A target electron affinity among single layers

Which of 13 single layers comes to an electron affinity of 4.40 eV, within 0.07 eV, is found by calculating the candidates one after another with LDA in VASP 6.6.1. These calculations start from structures that had already been relaxed, using PBE+D3(BJ) rather than the method applied here.

Earlier calculations already provide the band gap of each candidate, as listed below.

\begin{tabular}{lr}
\hline
candidate & band gap (eV) \\
\hline
TiSn2S6 & 0.4 \\
MoS2 & 1.8 \\
MgGeBr6 & 1.5 \\
NaBiCl4 & 2.7 \\
PtSe2 & 1.3 \\
GaSe & 1.9 \\
Bi2Te2S & 0.9 \\
CdCl2 & 3.7 \\
ScSbTe3 & 0.4 \\
ZrSnSe3S & 0.7 \\
In2NCl & 1.0 \\
MgAl2H8 & 4.4 \\
ZrSn2S6 & 0.8 \\
\hline
\end{tabular}

For single layers, earlier results suggest a useful rule: where the band gap is larger, the electron affinity is mostly smaller. This helps decide which candidate to try.

The calculation for MgGeBr6, the first candidate, gives 5.82 eV.

This is too high, so the next candidate should have a larger band gap: CdCl2, with 3.7 eV. It gives 4.47 eV.

This result is within the tolerance, and so this crystal is the answer to the search.